Maximum zone-centre phonon frequency without LO shift across crystals of space group Cmmm that contain ruthenium: looking for a match to the target

The goal here is to find, among 14 crystals of space group Cmmm that contain ruthenium, one with a maximum zone-centre phonon frequency without LO shift of 385.9 cm⁻¹, within 20.0 cm⁻¹. Candidates were calculated one after another with SevenNet-0 in SevenNet. For reference, here is the bulk modulus of every candidate, taken from previous calculations.

| candidate | bulk modulus (GPa) |
|---|---|
| Ru3PbO8 | 182.0 |
| NbRuO4 | 219.4 |
| YRu2ReSi2 | 185.8 |
| Al6CoNiRu4 | 169.3 |
| Nb2IrRuO8 | 209.7 |
| Nb2CuRu | 159.0 |
| Ni2PtRu3 | 231.8 |
| Al4Co2PtRu | 193.6 |
| Al4NiIr2Ru | 201.2 |
| PtRuO4 | 256.0 |
| TaRuO4 | 238.2 |
| Ta2IrRuO8 | 225.5 |
| CoNiRu2Si4 | 179.4 |
| Al3CoRu2 | 170.5 |

Earlier results for crystals of space group Cmmm that contain ruthenium show that those with a higher bulk modulus mostly have a higher maximum zone-centre phonon frequency without LO shift. This guides the choice of the next candidate.

A first calculation for Al6CoNiRu4 yields a maximum zone-centre phonon frequency without LO shift of 329.6 cm⁻¹. The value falls short, which points to a crystal with a higher bulk modulus. Next is CoNiRu2Si4 (179.4 GPa), giving 301.3 cm⁻¹. The result for CoNiRu2Si4 moved away from the target, against the rule of thumb, so the bulk modulus is not all that matters. The search continues. Since the value is too low, the next candidate should have a higher bulk modulus. That is Al4Co2PtRu, at 193.6 GPa, and it yields 376.3 cm⁻¹. So this is the crystal we were after, and no further candidates need checking.